# Selection of a crystal with a prescribed maximum zone-centre phonon frequency without LO shift from crystals of two elements

Calculations with r2SCAN in the unnamed plane-wave code are used to find, among 12 crystals of two elements, one whose maximum zone-centre phonon frequency without LO shift equals 204.01 cm⁻¹ within 20.00 cm⁻¹. One candidate is calculated at a time.

For reference, the volumes per atom of the candidates, taken from earlier calculations, are as follows.

\begin{tabular}{lrr}
\hline
candidate & structure & volume per atom (Å³) \\
\hline
CoW & CsCl type & 13.49 \\
Na3Sb & P6\_3/mmc & 29.13 \\
ThS & rock salt & 23.45 \\
CoSb3 & Im-3 & 23.21 \\
Ag2F & CdI2 type & 14.82 \\
Nb2C & CdI2 type & 14.12 \\
Ta2S5 & C2/c & 21.85 \\
NiO & P4\_2/mmc & 9.65 \\
ReO3 & ReO3 type & 13.15 \\
TiO2 & P4\_2/nmc & 9.84 \\
TaBe2 & cubic Laves & 11.49 \\
La2O3 & P-3m1 & 16.43 \\
\hline
\end{tabular}

The choice of candidate is guided by earlier results for crystals of two elements: where the volume per atom is larger, the maximum zone-centre phonon frequency without LO shift is mostly lower.

The search starts with Nb2C, which gives 614.32 cm⁻¹. To bring the result down, a crystal with a larger volume per atom is chosen, namely Na3Sb at 29.13 Å³, and it yields 203.19 cm⁻¹. The result is close enough to 204.01 cm⁻¹, so this is the crystal that was looked for. The search took two runs.